Finding the right biaxial strain in the (001) plane for a chosen strain normal to the plane in Zr2HfNbO8 (P-4m2)

At which biaxial strain in the (001) plane does the strain normal to the plane of Zr2HfNbO8 (P-4m2) reach 0.542 %, within 0.080 %? Calculations with PBE in CP2K can answer this. Runs were possible at a fixed set of settings only. These were -1.5, -0.75, +0.75 and +1.5 %.

A first calculation at -1.5 % gives 0.792 %.
The current value is too high. Here the physics helps, since a crystal that is stretched in a plane usually gets thinner across it. The next setting is therefore +0.75 %. It gives -0.318 %.
A linear estimate puts the target at roughly -0.99 %. We try -0.75 %, the nearest setting, and get 0.375 %.
So the search stops here. The results for -1.5 % and -0.75 %, which are neighbours, enclose 0.542 %. Still, neither is within the tolerance. The closer result belongs to -0.75 %: 0.375 %. A straight line between the two would meet the target at about -1.05 %.